For Y2Hf2O7 (Fd-3m), we look for the strain along [001] under uniaxial stress that brings the volume per atom to 13.244 Å³, within 0.010 Å³. Each run uses SevenNet-0 in SevenNet 0.13.0. We can only run calculations at -2, -1, 0, +1 and +2 %, so those are the settings we have to work with.

We start at -1 % and get 13.182 Å³.

Right now we are too low. Here the physics helps: stretching a crystal usually gives it more volume. That points us to 0 %, which gives 13.247 Å³.

That is within the tolerance, so we stop here after two runs.

Interpolating between our runs, exactly 13.244 Å³ lies at about -0.05 %.